Among 14 crystals that contain aluminium, we look for a formation energy of -0.44 eV/atom, within 0.05 eV/atom. One candidate at a time, PBE calculations in GPAW 26.7.0 give the formation energy.

Previous calculations supply the volume per atom for all candidates. We list them here.

| candidate | structure | volume per atom (Å³) |
|---|---|---|
| TiNbAl2Pt4 | P4/mmm | 15.6 |
| Al3Rh2Ru | Cmmm | 13.6 |
| AlFeBi2O6 | P4/mmm | 11.2 |
| Sc4AlCu3 | Im-3m | 18.0 |
| Al2GaIn2As5 | Cm | 25.8 |
| AlGaSbP | R3m | 25.2 |
| GaAlAs2 | P3m1 | 23.8 |
| AlGa5BiAs5 | P3m1 | 25.4 |
| HfAl3 | Cu3Au type | 17.2 |
| Ca2TaAlO6 | P4/mmm | 11.9 |
| Al3AsP2 | Cm | 21.8 |
| AlInAu | half-Heusler | 21.5 |
| AlGa2AsP2 | I-4m2 | 22.0 |
| Mg14AlSb | P-6m2 | 22.4 |

Earlier results for crystals that contain aluminium show that those with a larger volume per atom mostly have a higher formation energy. We use this to guide the choice.

We start with AlGa5BiAs5, which gives -0.27 eV/atom.

The result is too high. Next comes GaAlAs2, whose volume per atom is smaller at 23.8 Å³, and it yields -0.41 eV/atom.

That makes this crystal the one we want, and we stop here.